The question is which of these 12 crystals of space group Amm2 has a Young's modulus of 70.9 GPa, within 10.0 GPa. The Young's modulus is calculated with PET-MAD-S 1.6 in UPET, one candidate at a time.

Earlier calculations give the volume per atom for every candidate, listed below.

```
candidate    volume per atom (Å³)
Al2Ga2SbAs3                24.409
TaWMoN3                    10.330
Ta2W3MoN6                  10.340
AlGa3Sb2As2                25.839
Al3GaSbAs2P                23.778
TaWSi2Ge2                  14.683
SrLaAuSi3                  22.985
ScVPb2O6                   13.654
TiVSi4                     13.353
Sc4Zr2VTe2                 22.409
Zn4TeSe3                   24.150
MgCd2HgS4                  24.864
```

In earlier results for crystals of space group Amm2, the volume per atom and the Young's modulus mostly move in opposite directions. A larger volume per atom therefore points to a lower Young's modulus, and that guides the choice.

The search begins with TaWSi2Ge2, which gives 324.8 GPa.

Too high. The next candidate is MgCd2HgS4, whose volume per atom is larger at 24.864 Å³, and it gives 42.7 GPa.

A linear estimate from the last two points places the target near a volume per atom of 23.846 Å³. The nearest candidate left is Al3GaSbAs2P (23.778 Å³), which gives 93.7 GPa.

The straight line through the two most recent results crosses the target at a volume per atom of about 24.264 Å³. Zn4TeSe3, at 24.150 Å³, is the closest candidate left and gives 72.3 GPa.

That is within the tolerance, so this crystal is the one being looked for.